To find where the volume per atom of TaCo6Mo (P4/mmm) equals 11.30 Å³ within 0.02 Å³, we vary the pressure and calculate each setting with PBEsol in GPAW. We compute this quantity only at 0, 2.5, 5, 7.5 and 10 GPa.

Starting at 5 GPa, we obtain a value of 11.20 Å³.

With the current value too low, we turn to 0 GPa, because pressure lowers the volume per atom. This run yields 11.39 Å³.

From a linear estimate, the target lies at about 2.4 GPa. The nearest setting we can use is 2.5 GPa, and it yields 11.29 Å³.

With this value inside the tolerance around the target of 11.30 Å³, the search concludes.

The table below lists all runs described above in the order in which we performed them.

```
pressure (GPa)  volume per atom (Å³)
5                              11.20
0                              11.39
2.5                            11.29
```